We want the mean nearest-neighbour distance of AlGa2In3P6 (Pm) to come to 2.366 Å, give or take 0.003 Å, and we look for the pressure that does this. Each run is a PET-OMAD-S+D3(BJ) calculation in UPET 0.3.1. We can only run the calculation at the following settings: 0, 1.5, 3 and 6 GPa.

The starting run at 0 GPa comes out at 2.382 Å. At this point the value is too high. Recall that pressure usually brings the atoms closer together. Following this, we move to 3 GPa, which gives 2.354 Å. The linear estimate from the two latest results is about 1.7 GPa. The closest setting to that is 1.5 GPa, which gives 2.367 Å. With this, we are within the tolerance of the target, and no further runs are needed.

The following table summarises the runs discussed so far, from first to last.

| pressure (GPa) | mean nearest-neighbour distance (Å) |
|---|---|
| 0 | 2.382 |
| 3 | 2.354 |
| 1.5 | 2.367 |